At which biaxial strain in the (11-20) plane does the mean nearest-neighbour distance of ZnTe (wurtzite) come to 2.6802 Å, within 0.0030 Å? We answer this with HSE06 calculations in VASP 6.6.1. Runs are available at -3, -1.5, 0, +1.5 and +3 % and at no other setting.

We start at 0 % and obtain 2.6587 Å. The value so far is too low. Since stretching a crystal usually moves its atoms apart, the search moves to +1.5 %, which gives 2.6688 Å. A straight line through the last two runs reaches the target at about +3.2 %. The nearest available setting, +3 %, gives 2.6793 Å. This is within the tolerance, so the search ends.

The next table gives each run from the description above in its original order.

| strain (%) | mean nearest-neighbour distance (Å) |
|---|---|
| 0 | 2.6587 |
| 1.5 | 2.6688 |
| 3 | 2.6793 |